For Zn2Cd2SeS3 (P3m1), I want to know at which strain along [0001] under uniaxial stress the minimum direct gap equals 2.56 eV to within 0.01 eV. I run VASP with mBJ at a series of settings to find out. I did not relax the structures in this step. They come from an earlier relaxation with PBEsol. My runs are restricted to 0, +0.5, +1 and +1.5 %.

At 0 % I get 2.63 eV. Since the first value, taken at one end of the available settings, was too high, the remaining candidates all lie on a single side. Next comes +0.5 %, and it gives 2.60 eV. Drawing a straight line through the last two results, I estimate the target at roughly +1.17 %. I ran the closest available setting, +1 %, and got 2.57 eV. That is close enough to the target of 2.56 eV, and the search ends here.